**Target refractive index among crystals that contain magnesium**

The search covers 11 crystals that contain magnesium and looks for a refractive index of 2.338 within 0.020. Each candidate is calculated in turn with PBEsol in the unnamed plane-wave code. Earlier calculations give the band gap of each candidate:

| candidate | band gap (eV) |
|---|---|
| MgBe2N2 (P-3m1) | 4.020 |
| Mg3ZnO4 (Pm-3m) | 2.221 |
| MgHfAl2O6 (R3) | 5.125 |
| MgC2 (P4_2/mnm) | 2.345 |
| BaMgSO (Cmcm) | 2.409 |
| Mg4TeS3 (Cm) | 1.835 |
| Mg2Zn2CdS5 (I-4m2) | 2.042 |
| Ca3MgC8 (Immm) | 1.653 |
| Mg2Zn3SeS4 (R3m) | 1.665 |
| CaLiMg3B3N6 (R-3m) | 2.198 |
| MgSn2Br6 (P-31m) | 1.572 |

For crystals that contain magnesium, the refractive index is mostly lower where the band gap is larger, according to earlier results. The next candidate is chosen on this basis.

Run 1: MgHfAl2O6, giving 1.951. To raise the result, Mg3ZnO4 is tried, with a smaller band gap of 2.221 eV. It gives 1.947. Mg3ZnO4 runs against the heuristic: its result lies further from the target. Other factors than band gap matter, so the search continues. Next, with a smaller band gap: MgSn2Br6 (1.572 eV), giving 2.348. This crystal is the match, found after three runs.